### KLiTe (P4/nmm): birefringence against biaxial strain in the (001) plane

Search for the biaxial strain in the (001) plane that brings the birefringence of KLiTe (P4/nmm) to -0.0773, within 0.0010, using PBEsol calculations in VASP. We are restricted to -1.5, 0, +1.5 and +3 %. Any other setting cannot be run.

At 0 % the result is -0.0812.

Too low so far, and one run does not show which way to move. Second run at +3 %: -0.0986.

Reversed direction after a step the wrong way. The run at -1.5 % gives -0.0742.

Search ended without a match. The target (-0.0773) falls between the results for -1.5 % and 0 %, which are adjacent settings, yet both are outside tolerance. -1.5 % comes nearest with -0.0742. Linear interpolation puts the target at roughly -0.8 %.